At what biaxial strain in the (0001) plane does the volume per atom of TiTa7Al2C6 (P3m1) come to 12.305 Å³, within a tolerance of 0.010 Å³? Calculations with PBEsol in GPAW are used to find out. Calculations for this entry are available only at -1.5, -1, -0.5 and 0 %.

The first run, at 0 %, gives 12.548 Å³. So far the result is too high. It is known that stretching a crystal usually gives it more volume, so -0.5 % is the natural next step, and it gives 12.468 Å³. By a linear estimate from the last two runs, the target should lie near -1.52 %. Using the closest available setting, -1.5 %, gives 12.309 Å³. The value is close enough to the target of 12.305 Å³, which ends the search after three runs.

Below, the same runs are set out one per row, following the order in which they were made.

```
strain (%),volume per atom (Å³)
0,12.548
-0.5,12.468
-1.5,12.309
```